Out of 11 crystals that contain indium, the search looks for one with a minimum direct gap of 2.85 eV ± 0.09 eV. Each candidate is calculated in turn with HSEsol in VASP 6.6.1. Structural relaxation was carried out separately, with r2SCAN, before the properties were computed. For every candidate, the mean atomic mass is available in advance, as shown here.

| candidate | structure | mean atomic mass (u) |
|---|---|---|
| In6AsP5 | Cm | 76.6 |
| Sc5InN6 | P2/m | 35.3 |
| InN | rock salt | 64.4 |
| Al2GaInN4 | Pm | 36.8 |
| InN | wurtzite | 64.4 |
| AlIn2Sb3 | P3m1 | 103.7 |
| Al3In2P5 | R3m | 46.5 |
| InAgSe2 | I-42d | 95.2 |
| GaIn2SbAs2 | Imm2 | 95.2 |
| Y5InN6 | P2/m | 53.6 |
| ScAl2InN4 | P3m1 | 33.7 |

For crystals that contain indium, earlier results indicate that mean atomic mass and minimum direct gap mostly move in opposite directions. Candidates with a higher mean atomic mass are therefore expected to have a smaller minimum direct gap.

InN (wurtzite) is taken first. Its minimum direct gap comes out as 0.63 eV.

Since the result is below target, ScAl2InN4 is chosen for its lower mean atomic mass of 33.7 u. It gives 2.80 eV.

The result is close enough to 2.85 eV, so this is the crystal that was looked for. The search took two runs.